The formation energy of Ga2In3Sb5 (C2) depends on the share of In replaced by Al, and PBEsol runs in VASP are used to find where it reaches -0.112 eV/atom, within 0.001 eV/atom. The workflow accepts 0, 33.3, 66.7 and 100 % as settings and no others.

Starting at 66.7 %, the run returns -0.104 eV/atom. With one result too high and no direction known, the next run goes to 0 %. It gives -0.088 eV/atom. Since the last step led away from the target, the next run goes to the other side, at 100 %, and yields -0.112 eV/atom. With this result inside the tolerance, the workflow finishes after three runs.